Which of these 14 crystals that contain lanthanum reaches a mean nearest-neighbour distance of 2.27 Å within 0.05 Å? Running them in turn with PBEsol in CP2K.

Table of candidates with their known mean atomic mass:

| candidate | structure | mean atomic mass (u) |
|---|---|---|
| LaYS3 | P3m1 | 64.80 |
| LaAlO3 | cubic perovskite | 42.78 |
| La2CuAgSb4 | P-4m2 | 117.03 |
| LaRh2Si2 | I4/mmm | 80.18 |
| La5ScO9 | R3 | 58.90 |
| La4MnFeCo2Si4 | I-42m | 74.72 |
| LaCuSe2 | R-3m | 90.10 |
| La2HS2F | P-6m2 | 60.32 |
| KLaSn2O6 | P4/mmm | 51.14 |
| La2BiSb | P4/mmm | 152.14 |
| LaYO3 | R-3c | 55.16 |
| LaB2 | I4/mmm | 53.51 |
| La4Bi3Sb | Pm-3m | 163.04 |
| LaHf2CuO6 | P4/mmm | 65.54 |

We pick using a trend seen before in crystals that contain lanthanum. Those with a higher mean atomic mass mostly have a larger mean nearest-neighbour distance. The trend is not assumed beyond crystals that contain lanthanum.

Run 1 is La4Bi3Sb. Its mean nearest-neighbour distance comes out at 3.29 Å. The value is too high. With a lower mean atomic mass of 74.72 u, La4MnFeCo2Si4 is next and gives 2.55 Å. Over target, so lower mean atomic mass next. Candidate KLaSn2O6, mean atomic mass 51.14 u. Result: 2.21 Å. From the last two results, a straight line points to a mean atomic mass of about 55.30 u. Ran LaYO3 (55.16 u): 2.25 Å. This crystal is the one we wanted. Search done after four runs.